Task: find the share of Sb replaced by Bi at which InSb (zinc blende) has a volume per atom of 37.93 Å³ (tolerance 0.20 Å³). Calculations are run with PBEsol in VASP 6.6.1. Only the settings 0, 25, 50, 75 and 100 % are available for calculation.

The first run is made at 25 %. Result: 35.46 Å³. This is too low. The direction is not known from one run, so a second run is made at 0 %. It gives 34.67 Å³. Moving the other way, to 75 %, a value of 37.10 Å³ is obtained. The value moved toward the target without reaching it. At 100 %, further along, 37.98 Å³ is obtained. The value is within the tolerance, and the search was stopped here, after four runs. Interpolation between the runs puts the exact value of 37.93 Å³ at about 98.6 %.